This search finds the biaxial strain in the (0001) plane for which the minimum direct gap of AlInAsP (P3m1) equals 2.612 eV within 0.006 eV. Calculations: PBE0@PBE, GPAW. The structures were relaxed beforehand with PBEsol. The available settings are -1, -0.5, 0, +0.5 and +1 %. No other settings can be run.

We start at -0.5 %. The result is 2.639 eV. The result is above the target. A single run cannot tell the direction, so the next one is at 0 %. It gives 2.616 eV. That is close enough to 2.612 eV. The search stops after two runs.